A crystal with a target formation energy among crystals of the Cu3Au type that contain lead

The question is which of 9 crystals of the Cu3Au type that contain lead has a formation energy of 0.068 eV/atom, within 0.010 eV/atom. I calculated the formation energy one candidate at a time with r2SCAN in VASP. Earlier calculations give the mean nearest-neighbour distance of each candidate, listed in the table below.

```
candidate  mean nearest-neighbour distance (Å)
CdPb3                                   3.4587
Ni3Pb                                   2.6647
Cd3Pb                                   3.2636
Au3Pb                                   3.0655
La3Pb                                   3.5943
Mn3Pb                                   2.9543
NaPb3                                   3.4544
MgPb3                                   3.4371
Nb3Pb                                   3.0032
```

Among crystals of the Cu3Au type that contain lead, a larger mean nearest-neighbour distance has mostly gone with a lower formation energy in earlier results. I relied on that when picking candidates.

The first run, on La3Pb, gives −0.494 eV/atom. To bring the value up, Mn3Pb is chosen for its smaller mean nearest-neighbour distance (2.9543 Å). Result: 0.172 eV/atom. Fitting a straight line to the last two results, the target should be at a mean nearest-neighbour distance of roughly 3.0542 Å. The closest remaining candidate is Au3Pb (3.0655 Å), which gives 0.072 eV/atom. So this is the crystal I was looking for.